For BaTiO3 (P4mm), we look for the strain along [001] under uniaxial stress that brings the mean nearest-neighbour distance to 2.105 Å, to within 0.001 Å, using PBE calculations in GPAW. The available settings are limited to -4.5, -3, -1.5 and 0 %.

Run one is at 0 % and comes out at 2.094 Å. Run one used an extreme setting, and its value was too low. That leaves settings on one side only, and −1.5 % comes next, giving 2.100 Å. The last two runs, joined by a straight line, suggest about −2.7 %. At −3 %, the nearest setting on offer, the result is 2.106 Å. This result is within tolerance, and the search is done.